### The strain along [11-20] under uniaxial stress at which HgS (P6_3mc) reaches a target uniaxial stress

The task is to set the strain along [11-20] under uniaxial stress so that the uniaxial stress of HgS (P6_3mc) is 1.0 GPa, give or take 0.1 GPa. We use PBEsol calculations in Quantum ESPRESSO 7.5. The runs are limited to -2, -1, +1 and +2 %.

The first result, at +1 %, is 0.4 GPa.

It is known that more stretching needs more tensile stress. The current value is too low, so the next setting was +2 %. This run gave 0.9 GPa. This is within the tolerance of the target, so the search ends.